The task is to find the biaxial strain in the (0001) plane that gives TaN (WC type) a density of 14.83 g/cm³ within 0.02 g/cm³. Each run is a PBEsol calculation in VASP. Calculations can only be done at 0, +0.5, +1 and +1.5 %.

Starting at 0 %, the result is 15.19 g/cm³.

So far the value is too high. The next setting follows from the fact that stretching a crystal usually lowers its density, which points to +1 %. Its result is 14.95 g/cm³.

Drawing a straight line through the last two results gives roughly +1.50 %. The next run is at +1.5 %, the nearest available setting, and gives 14.83 g/cm³.

The search ends at +1.5 %, where the value of 14.83 g/cm³ meets the target. It needed three runs.

The runs from the description above, listed in the order they were done:

```
strain (%)  density (g/cm³)
0                     15.19
1                     14.95
1.5                   14.83
```